# Screening of crystals of two elements for a target electronic permittivity

Among 12 crystals of two elements, a crystal with an electronic permittivity of 3.1 within 0.2 is sought. The electronic permittivity is calculated for one candidate at a time, with PBE in Quantum ESPRESSO.

Earlier calculations give the band gap of every candidate, as listed in the following table.

| candidate | structure | band gap (eV) |
|---|---|---|
| AlN | zinc blende | 3.309 |
| TiO2 | P4_2/nmc | 2.556 |
| AgI | wurtzite | 1.363 |
| Zr3N4 | I-43d | 1.541 |
| ZnS | zinc blende | 2.009 |
| KBr | rock salt | 4.338 |
| SrF2 | fluorite | 6.839 |
| MgO | wurtzite | 3.417 |
| TlCl | Cmcm | 2.599 |
| RbI | CsCl type | 3.341 |
| SiO2 | P2_13 | 5.625 |
| SiC7 | P-43m | 2.679 |

For crystals of two elements, earlier results indicate that the electronic permittivity is mostly lower where the band gap is larger. Candidates are chosen accordingly.

1. A value of 4.3 is calculated for the first candidate, TlCl.
2. With the result too high, MgO is calculated next, as its band gap of 3.417 eV is larger. The value obtained is 3.0.

The crystal sought is thereby found, and no further candidates are examined.